Calculations with PET-OMAD-S, performed in UPET, are used to locate the strain along [0001] under uniaxial stress at which Ge3Sn (P3m1) has a transverse strain of 0.62 %, within 0.06 %. Within this study, a crystal can be computed at -2.4, -1.2, +1.2 and +2.4 % only.

The first run, at −1.2 %, gives 0.27 %.

It is well established that a crystal that is stretched in one direction usually shrinks across it. As the current result was too low, the setting −2.4 % was the sensible next choice, and it returned 0.58 %.

The result falls within the tolerance, which concludes the search.